**Biaxial strain in the (100) plane needed for a given strain normal to the plane in CaMgHN (I4_1md)**

Question: at which biaxial strain in the (100) plane does the strain normal to the plane of CaMgHN (I4_1md) reach -0.36 %, within 0.07 %? Calculations with PBE in ABINIT 10.8.3 answer it. Runs are possible only at the following settings: -1.5, -0.75, +0.75 and +1.5 %.

Starting at +1.5 %, the result is -0.67 %. The result so far is too low. As a crystal that is stretched in a plane usually gets thinner across it, the search moves to +0.75 %, which yields -0.33 %. That is within the tolerance. The search stops here, after two runs. For exactly -0.36 %, interpolation between runs gives about +0.816 %.